Problem: find one of 9 films that contain hafnium with an electron affinity of 2.80 eV, allowing 0.10 eV. Calculations use HSE06@PBE in GPAW, one candidate at a time. The geometries used here come from an earlier relaxation with LDA. The table lists the band gap of every candidate, taken from earlier calculations.

| candidate | crystal structure | film | band gap (eV) |
|---|---|---|---|
| HfSiO4(010) | Cmmm | 12.9 Å | 3.6 |
| CaHfO2F2(11-20) | R3m | 3.7 Å | 6.2 |
| ZrHfO4(010) | Pc | 10.0 Å | 5.3 |
| HfSnO4(100) | Cmmm | 13.4 Å | 3.3 |
| SrHfN2(11-20) | R-3m | 8.2 Å | 1.5 |
| HfSiC2(11-20) | P3m1 | 5.0 Å | 1.2 |
| HfSnS3(010) | Pnma | 3.7 Å | 3.0 |
| Li2HfO3(100) | C2/m | 18.7 Å | 6.0 |
| HfO2(100) | P4_2/nmc | 7.1 Å | 5.5 |

In earlier results for films that contain hafnium, crystals with a larger band gap mostly have a smaller electron affinity. This rule, which applies to films that contain hafnium, directs the search.

1. Start with SrHfN2(11-20). The result is 1.77 eV.
2. The result is below target, so a smaller band gap is called for. HfSiC2(11-20) has 1.2 eV and comes out at 2.83 eV.

This crystal is the one sought, and the search ends.